Which of 13 single layers has a work function of 3.8 eV, within 0.1 eV? Candidates are calculated one at a time, using PBEsol in VASP. The table lists the mean nearest-neighbour distance for each candidate. The values come from earlier calculations.

| candidate | mean nearest-neighbour distance (Å) |
|---|---|
| Ti2PTe2 | 2.572 |
| Ta2VS6 | 2.387 |
| HfSiTe | 2.742 |
| LaNdI4 | 3.315 |
| VO2 | 1.930 |
| Zr2TeSe3 | 2.701 |
| Cu4SO3 | 1.959 |
| Ta2WMoS8 | 2.413 |
| Ta3Cl8 | 2.456 |
| Sn2Te3Se | 2.762 |
| TlP | 2.712 |
| NbSeS | 2.500 |
| ZrHf3Sn4Se16 | 2.673 |

Earlier results cover single layers. In these, the work function is mostly smaller where the mean nearest-neighbour distance is larger. The search uses this as a guide. The first candidate is Ti2PTe2. Its work function comes out at 5.0 eV. That is too high. The next candidate has a larger mean nearest-neighbour distance: Sn2Te3Se, at 2.762 Å. It gives 5.1 eV. Sn2Te3Se breaks the rule of thumb. Its result lies further from the target. So the mean nearest-neighbour distance is not all that counts. Since the result is above target, LaNdI4 is chosen for its larger mean nearest-neighbour distance of 3.315 Å. It gives 3.8 eV. This is the crystal sought. The search ends.